Strain along [1-100] under uniaxial stress needed to reach a target volume per atom in InP (wurtzite)

We look for the strain along [1-100] under uniaxial stress at which the volume per atom of InP (wurtzite) equals 26.632 Å³, allowing a tolerance of 0.020 Å³. The answer comes from calculations with GFN1-xTB in tblite. The data set covers the settings -1.6, -0.8, 0, +0.8 and +1.6 % and no others.

A first calculation at 0 % yields 26.710 Å³.

Because stretching a crystal usually gives it more volume, a result that is too high tells us which side to search on. The next run uses −1.6 % and gives 26.547 Å³.

From the last two runs, a linear estimate places the target at roughly −0.77 %. The next run is at −0.8 %, the closest available setting, and yields 26.631 Å³.

This is within the tolerance, so the search ends here.